We want to find the biaxial strain in the (010) plane at which YSc3AlN5 (Cm) has an in-plane stress of 1.89 GPa, give or take 0.40 GPa. To find it, we run PET-OMat-S+D3(BJ) in UPET 0.3.1. Runs exist for -1, -0.5, +0.5 and +1 %. Those are the only settings we can pick from.

We start at +1 % and get 3.30 GPa. The current value is too high. It is known that more stretching needs more tensile stress. Following that, the next setting is +0.5 %, with a result of 1.74 GPa. So the result falls within the tolerance, and the search is finished after two runs. An interpolation between the runs puts an exact 1.89 GPa at roughly +0.548 %.